At what pressure does the volume per atom of Cd2TeSe (P3m1) come to 28.68 Å³, within 0.30 Å³? Calculations with r2SCAN in GPAW 26.7.0 will settle this. We should keep in mind that runs can only be made at the following settings: 0, 2, 4 and 8 GPa.

We begin at 0 GPa and obtain 31.79 Å³. The value so far is too high. Since pressure lowers the volume per atom, the next setting should lie on the side this indicates, and so we take 2 GPa, which gives 30.54 Å³.

A linear estimate from the last two runs puts the target at roughly 5.0 GPa. The nearest setting is 4 GPa, which gives 29.52 Å³. Since the change went the right way but not far enough, the next run is at 8 GPa. It gives 27.90 Å³. Between the neighbouring settings 4 GPa and 8 GPa the result passes the target of 28.68 Å³, yet neither run falls within the tolerance. The best we have is 8 GPa, which gives 27.90 Å³. If we interpolate linearly, the target corresponds to about 6.1 GPa.